Which of 10 elemental crystals has an elastic constant C33 of 609 GPa, to within 20 GPa? The elastic constant C33 is calculated with PBE in the unnamed plane-wave code, one candidate at a time. The table below gives the mean nearest-neighbour distance of each candidate, taken from earlier calculations.

\begin{tabular}{lrr}
\hline
candidate & structure & mean nearest-neighbour distance (Å) \\
\hline
Si & P6\_3/mmc & 2.3637 \\
Sn & I4/mmm & 3.3371 \\
Pd & hcp & 2.7668 \\
C & P6\_3/mmc & 1.5420 \\
Rh & hcp & 2.6985 \\
Ti & hcp & 2.8793 \\
Bi & R-3m & 3.1072 \\
Sb & R-3m & 2.9495 \\
As & R-3m & 2.5499 \\
Sr & fcc & 4.2611 \\
\hline
\end{tabular}

We are guided by earlier results for elemental crystals: within this group, a larger mean nearest-neighbour distance mostly goes with a lower elastic constant C33.

The search opens with Sn, which gives 40 GPa. That is too low, so we turn to a crystal with a smaller mean nearest-neighbour distance: Si, whose mean nearest-neighbour distance is 2.3637 Å. It gives 205 GPa. The result is below the target. The next candidate should have a smaller mean nearest-neighbour distance, and C, at 1.5420 Å, gives 1288 GPa. After three runs, the position is as follows. The search rule and the values already obtained place the wanted mean nearest-neighbour distance between 1.5420 Å and 2.3637 Å, yet no remaining candidate lies within those limits. The nearest we came was Si, with 205 GPa.